At which pressure does the change in volume per atom of BaPbNCl (Pmm2) reach -10.193 %, within 0.400 %? Calculations with HSE06 in the unnamed code answer this. Sampling is restricted to 1.5, 3, 4.5 and 6 GPa, with nothing in between.

First run: 3 GPa, giving -7.393 %. With the value above target and no direction yet known, a run at 4.5 GPa follows and yields -10.215 %. This falls within the tolerance, so the search for -10.193 % ends with two runs. For exactly -10.193 %, interpolation gives about 4.49 GPa.